The target was a minimum direct gap of 0.40 eV, within 0.10 eV. The candidates were 15 crystals that contain cadmium. I calculated one at a time, with mBJ in VASP. Before these runs, the structures were relaxed with a different method, r2SCAN. These are the known mean atomic masses of the candidates:

```json
[
  {"candidate": "Cd2PbTe2Se", "structure": "Imm2", "mean atomic mass (u)": 127.7},
  {"candidate": "Cd3TeSe2", "structure": "P3m1", "mean atomic mass (u)": 103.8},
  {"candidate": "Mg3Zn2CdO6", "structure": "Pm", "mean atomic mass (u)": 34.3},
  {"candidate": "CdCu2SnTe4", "structure": "I-42m", "mean atomic mass (u)": 108.6},
  {"candidate": "MgHfCdGeO6", "structure": "R3", "mean atomic mass (u)": 48.4},
  {"candidate": "MgCd2O3", "structure": "P3m1", "mean atomic mass (u)": 49.5},
  {"candidate": "ZnCdTe2", "structure": "P3m1", "mean atomic mass (u)": 108.2},
  {"candidate": "MgCdO2", "structure": "Pmmn", "mean atomic mass (u)": 42.2},
  {"candidate": "MgCdHgSe3", "structure": "P3m1", "mean atomic mass (u)": 95.7},
  {"candidate": "Zn2CdSe3", "structure": "P6_3mc", "mean atomic mass (u)": 80.0},
  {"candidate": "Zn2Cd3Se2S3", "structure": "Cm", "mean atomic mass (u)": 72.2},
  {"candidate": "CdPbTeSe", "structure": "R3m", "mean atomic mass (u)": 131.5},
  {"candidate": "CdHg3Se4", "structure": "P-43m", "mean atomic mass (u)": 128.8},
  {"candidate": "CdS", "structure": "wurtzite", "mean atomic mass (u)": 72.2},
  {"candidate": "CdSe3C", "structure": "R-3c", "mean atomic mass (u)": 72.3}
]
```

The choice follows a trend seen for crystals that contain cadmium: where the mean atomic mass is higher, the minimum direct gap is mostly smaller. The first run was for CdSe3C. It gave a minimum direct gap of 1.42 eV. The value was too high, so the next candidate needed a higher mean atomic mass. Cd3TeSe2 has 103.8 u. Its result was 1.31 eV. That is too high, so I picked a crystal with a higher mean atomic mass: CdHg3Se4, at 128.8 u. It gave 0.47 eV. That matches 0.40 eV within the tolerance. This is the one. It took three runs.